# Finding the biaxial strain in the (110) plane that gives LiCl (rock salt) a chosen volume per atom

I want to find the biaxial strain in the (110) plane at which LiCl (rock salt) has a volume per atom of 15.95 Å³, within 0.05 Å³. For this I use PBEsol in VASP. Keep in mind that the only settings I am able to compute are -2, -1, 0, +1 and +2 %.

To start, I take 0 % and get 16.20 Å³.

Since the value is too high and stretching a crystal usually gives it more volume, I shift to −2 %. The result there is 15.75 Å³.

A straight line through the last two runs reaches the target at about −1.1 %. The nearest setting available is −1 %, which gives 15.97 Å³.

This is close enough to the target of 15.95 Å³, and the search ends after three runs.

For reference, here are all of these runs in the order I carried them out.

```
strain (%)  volume per atom (Å³)
0                          16.20
−2                         15.75
−1                         15.97
```